Which of these 14 crystals that contain indium has an elastic constant C11 of 196.57 GPa, within 10.00 GPa? We calculate the elastic constant C11 for one candidate at a time, using r2SCAN in the unnamed code.

Before we start, it helps to look at the formation energy of each candidate. These values come from earlier calculations:

| candidate | structure | formation energy (eV/atom) |
|---|---|---|
| Y2InN3 | P-3m1 | -1.2979 |
| InAgSe2 | R-3m | -0.4699 |
| InCuO2 | R-3m | -1.3282 |
| InCuO2 | P6_3/mmc | -1.3283 |
| ThInTe | P4/nmm | -0.9662 |
| ScAlIn2N4 | P-42m | -0.8637 |
| Y3Sc2InSb6 | P3m1 | -1.0283 |
| YSc3InN5 | I4mm | -1.6305 |
| YAlGaInO6 | R3 | -2.7300 |
| InS | rock salt | -0.5585 |
| GaInS2 | P4/mmm | -0.4874 |
| Sc3In2N5 | I4/mmm | -1.2427 |
| YScInN3 | P3m1 | -1.3273 |
| Al3GaIn2Sb6 | P3m1 | -0.2263 |

Here is a helpful pattern from earlier results: among crystals that contain indium, the elastic constant C11 mostly falls as the formation energy rises. So we let the formation energy guide our choice. First we calculate YSc3InN5 and get an elastic constant C11 of 384.34 GPa. Too high. So we look for a higher formation energy and choose InS, at -0.5585 eV/atom. Its result is 74.57 GPa. Following a straight line through the two latest results, we want a formation energy near -0.9807 eV/atom. ThInTe, with -0.9662 eV/atom, is the closest one left. It gives 110.54 GPa. Since the result is too low, the next candidate should have a lower formation energy. We take InCuO2 (P6_3/mmc) (-1.3283 eV/atom) and get 190.20 GPa. This crystal matches the target of 196.57 GPa, so we are done after four runs.